**Selecting one of the crystals of space group Pnma by its net spin moment per atom**

Among 13 crystals of space group Pnma, we seek one whose net spin moment per atom is 2.338 μB, to within 0.090 μB. Each candidate is calculated in turn with PBE+U, using VASP 6.6.1. Earlier calculations provide the volume per atom for every candidate. These values are collected below.

```
candidate   volume per atom (Å³)
GdSeClO3                   19.96
NiAgPO4                    11.36
VSO5                       12.37
GdGaO3                     11.68
GdCo2Sn4                   20.16
SrVInO4                    12.81
EuCdPd                     24.79
CoAu2O4                    13.76
KCr2O4                     11.38
EuInRh                     23.70
CrAsO4F                    13.31
EuSc2PdSi3                 19.27
BaVTlO4                    18.19
```

The choice is guided by a tendency seen in earlier results for crystals of space group Pnma: a larger volume per atom mostly goes with a larger net spin moment per atom. We begin with CrAsO4F, for which the calculation gives 0.286 μB. Since the value is too low, the next candidate should have a larger volume per atom. We choose EuCdPd (24.79 Å³), which gives 2.381 μB. The result matches the target of 2.338 μB within the tolerance, so this is the crystal we were looking for.